### The refractive index across crystals of space group I-42d and the choice of a candidate

We search 12 crystals of space group I-42d for a crystal with a refractive index of 1.379, accepting deviations up to 0.060. Each candidate is calculated separately with PBE in VASP. The following table lists the band gap of each candidate, as known from earlier calculations.

```
candidate  band gap (eV)
BeSiN2               3.6
ZnBeSe2              2.4
Hf2GeN4              1.7
MgSiP2               1.4
ZnBeO2               2.7
MgGeP2               1.5
Si2GeN4              3.1
ZrSi2N4              2.8
SiO2                 5.7
LiAgF2               1.3
KLiF2                6.3
AlAgS2               1.9
```

Since earlier results for crystals of space group I-42d show a lower refractive index mostly accompanying a larger band gap, this relation serves as a guide in the search.

For SiO2, with which the search opens, the result is 1.483.

Since the result lies above the target, we turn to a crystal with a larger band gap, namely KLiF2 at 6.3 eV. It gives 1.398.

The crystal therefore matches the target within the tolerance and is the one the search was looking for.